We look for the biaxial strain in the (10-10) plane at which ScVC2 (R-3m) has an in-plane stress of −5.75 GPa, within 1.00 GPa, and run PET-OMat-S calculations in UPET 0.3.1 to find it. We can run the calculations only at -2.4, -1.2, +1.2 and +2.4 %.

Our first run uses −2.4 % and returns −11.60 GPa. With the value too low, we turn to +1.2 %, because more stretching needs more tensile stress. This run gives 5.22 GPa. From the last two runs, a linear estimate gives about −1.1 %. The nearest setting we can use is −1.2 %, and it gives −5.70 GPa. That is within the tolerance, so no further runs are needed.